This section searches for the biaxial strain in the (001) plane that brings the density of AlGa2N3 (Cm) to 5.16 g/cm³, to within 0.01 g/cm³, using PBEsol calculations in VASP 6.6.1. For this question the available settings are -1.5, -0.75, 0, +0.75 and +1.5 %. No other values can be computed.

The first run, at −1.5 %, gives 5.31 g/cm³. It is known that stretching a crystal usually lowers its density. As the value obtained so far is too high, the search moves to −0.75 %, and the result there is 5.26 g/cm³. Drawing a straight line through the two latest points puts the target at roughly +0.75 %. At +0.75 %, the nearest available setting, the result is 5.17 g/cm³. With 5.17 g/cm³ at +0.75 %, the target is reached. In total, three runs were made.